Target: a minimum direct gap of 1.31 eV for Si7Ge3 (Imm2), within 0.02 eV. Setting: biaxial strain in the (001) plane. Method: HSE06@PBE in GPAW. Structural relaxation was done separately, with r2SCAN. Calculations are available only at -1.5, 0, +1.5 and +3 %.

A first run at 0 % yields 1.46 eV.

The value lies above the target. A second run, at +1.5 %, gives 1.30 eV and shows the direction. This is within the tolerance of the target, so the search stops.